Selection among films that contain phosphorus by electron affinity

The target is an electron affinity of 4.234 eV, with a tolerance of 0.060 eV, and the candidates are 8 films that contain phosphorus. Their electron affinity is calculated individually with AM05 in SIESTA 5.4.2. Structural relaxation preceded the calculations and was carried out with r2SCAN.

From earlier calculations, the band gap of the candidates is as follows.

| candidate | crystal structure | film | band gap (eV) |
|---|---|---|---|
| AlGa4P5(11-20) | R3m | 7.7 Å | 1.25 |
| Al4GaAsP4(11-20) | R3m | 7.8 Å | 1.28 |
| BaZn2P2(100) | I4/mmm | 7.9 Å | 0.33 |
| Ga2InP3(10-10) | P6_3mc | 3.4 Å | 2.03 |
| OsP2(010) | Pnnm | 14.7 Å | 0.54 |
| ZnSiAsP(010) | Cc | 11.6 Å | 0.81 |
| BP(110) | zinc blende | 20.8 Å | 0.29 |
| Ca2PI(11-20) | R-3m | 12.9 Å | 1.55 |

Within films that contain phosphorus, those with a larger band gap have in earlier results mostly shown a smaller electron affinity. The next candidate is chosen with this in mind.

The first candidate is OsP2(010), whose electron affinity comes out as 4.742 eV. The result exceeds the target. The next candidate is therefore ZnSiAsP(010), whose band gap is larger at 0.81 eV. Its result is 4.395 eV. Since the value is too high, the search moves to a larger band gap and takes AlGa4P5(11-20) (1.25 eV), which yields 4.051 eV. The three runs made did not yield the wanted crystal. Its band gap is expected to lie between 0.81 eV and 1.25 eV, an estimate based on the results so far and on the rule that directed the search. Every untried candidate lies outside this interval. The closest value obtained was 4.395 eV, for ZnSiAsP(010).